For HfTi3Si8 (C222), I determine with PBEsol calculations in GPAW 26.7.0 the biaxial strain in the (001) plane at which the mean nearest-neighbour distance comes to 2.559 Å within 0.002 Å. I could only run calculations at -1, 0, +1 and +2 %, so the answer is restricted to these settings.

A first calculation at 0 % results in 2.541 Å. At this point my result was too low. It is known that stretching a crystal usually moves its atoms apart, so the next setting I chose was +1 %, and it yielded 2.558 Å. This is close enough to 2.559 Å to meet the tolerance, and I stopped there.